### Picking one of the crystals of three elements by its density

We search 10 crystals of three elements for one with a density of 6.178 g/cm³, give or take 0.200 g/cm³, running PBE in VASP 6.6.1 for one candidate at a time.

The mean atomic mass is already known for every candidate:

| candidate | structure | mean atomic mass (u) |
|---|---|---|
| BaLaAl8 | Cmmm | 49.2 |
| SrSnN2 | P4/nmm | 58.6 |
| CsCaCl3 | P6_3/mmc | 55.9 |
| AlFe2B2 | Cmmm | 32.1 |
| HgSiO3 | C2/m | 55.3 |
| VSiC2 | R3m | 25.8 |
| PbGeO3 | R32 | 65.6 |
| CoNi4Si10 | R-3m | 38.3 |
| Ti3AlB | Pm-3m | 36.3 |
| PdPt3Si4 | Pmc2_1 | 100.5 |

Among crystals of three elements, a higher mean atomic mass mostly goes with a higher density, according to earlier results. The search uses this to pick candidates.

BaLaAl8 goes first, with a density of 3.629 g/cm³. Too low. We pick PbGeO3 with a higher mean atomic mass of 65.6 u and obtain 8.081 g/cm³. A straight line through the last two results puts the target at a mean atomic mass of about 58.6 u. Of the candidates left, SrSnN2 comes nearest (58.6 u) and gives 5.679 g/cm³. End of search: three runs give no match. Going by the rule and the results, the wanted crystal needs a mean atomic mass from 58.6 u to 65.6 u. The remaining candidates all lie outside that window, and SrSnN2 comes closest with 5.679 g/cm³.